# Setting the volume per atom of CdZnS2 (P-4m2) by adjustment of the biaxial strain in the (001) plane

The question is at which biaxial strain in the (001) plane the volume per atom of CdZnS2 (P-4m2) reaches 21.865 Å³, to within 0.010 Å³. Calculations with VASP at the PBEsol level are used to answer it. Calculations are, however, available only at -0.5, 0, +0.5 and +1 %, so the answer must be drawn from these settings alone.

The first run, at +1 %, gives 22.017 Å³.

It is known that stretching a crystal usually gives it more volume. As the result obtained so far is too high, the search moves accordingly to 0 %, where the value is 21.869 Å³. The result lies within the tolerance, so no further runs are needed.